We sought the strain along [001] under uniaxial stress at which the mean nearest-neighbour distance of KLaHf2O6 (I-42m) reaches 2.190 Å, within 0.001 Å, using MACE-MPA-0+D3(BJ) calculations in MACE 0.3.16. No setting other than -1.5, 0, +1.5 and +3 % is accessible to the calculations.

The starting point was 0 %, which gave 2.185 Å. So far the result is too low. It is known that stretching a crystal usually moves its atoms apart. The search therefore moves to +3 %. There the value is 2.196 Å.

From the last two runs, a linear estimate puts the target at about +1.4 %. The run at the nearest setting, +1.5 %, yielded 2.190 Å. This lies within the tolerance of the target value. No further runs are needed.